What thickness of a film with (001) faces brings the density of states near the Fermi level of Ti2N (rutile) to 0.863 states/eV per atom, within 0.010 states/eV per atom? This was settled by calculations with PBEsol, using SIESTA 5.4.2. The crystal structures had been relaxed with PBE before these calculations were made. The answer has to be looked for among 4.6, 6.1, 7.6 and 9.1 Å, since runs are possible at these settings only.

First, a run at 4.6 Å was made, giving 1.084 states/eV per atom. Since the first run already used an extreme setting and its value came out too high, the search could only continue in one direction. The next run was made at 7.6 Å, which gave 0.919 states/eV per atom.

The last step went the right way but not far enough, so 9.1 Å, further on, was run next. It gave 0.869 states/eV per atom. This lies within the tolerance, and the search was stopped after three runs.